### Finding the strain along [001] under uniaxial stress that gives NbFePb2O6 (P4/mmm) a chosen density

We look for the strain along [001] under uniaxial stress at which the density of NbFePb2O6 (P4/mmm) reaches 8.35 g/cm³, within 0.01 g/cm³, using PBE in VASP. Runs can only be done at -2, -1, 0, +1 and +2 %.

A first run at 0 % returns 8.39 g/cm³.

It is known that stretching a crystal usually lowers its density. As the current value is too high, the search moves to +1 % and obtains 8.35 g/cm³. That is close enough to the target of 8.35 g/cm³, and the search stops here.